Screening crystals of space group R3 for a target density

The target is a density of 5.654 g/cm³ ± 0.100 g/cm³. Among 11 crystals of space group R3, candidates are calculated one by one using PBEsol (ABINIT).

The following table lists the known mean atomic mass of each candidate.

| candidate | mean atomic mass (u) |
|---|---|
| Mg2GeSnO6 | 33.6 |
| Na2TaNbO6 | 41.6 |
| Li2GeTeO6 | 31.0 |
| LuAl2InO6 | 44.0 |
| ScAl3O6 | 22.2 |
| TiPbBi2O6 | 76.9 |
| NaLiTa2O6 | 48.8 |
| NaTiSnBiO6 | 49.5 |
| NaSn2BiO6 | 56.5 |
| Li2HfMoO6 | 38.4 |
| ScAl2GaO6 | 26.5 |

Previous results for crystals of space group R3 establish a tendency for the density to be higher where the mean atomic mass is higher. The search makes use of this. For ScAl2GaO6, the first candidate, the calculated density is 4.607 g/cm³. The value falls short of the target. Li2HfMoO6, whose mean atomic mass is higher at 38.4 u, is calculated next. It gives 5.756 g/cm³. From a linear fit to the last two results, the target corresponds to a mean atomic mass near 37.3 u. Mg2GeSnO6, at 33.6 u, is calculated next: 5.371 g/cm³. Over three runs, the search yields no match. A mean atomic mass between 33.6 u and 38.4 u is indicated for the sought crystal by the data obtained and by the search rule. Among the untried candidates, none lies within these bounds. Li2HfMoO6 gives the closest result, 5.756 g/cm³.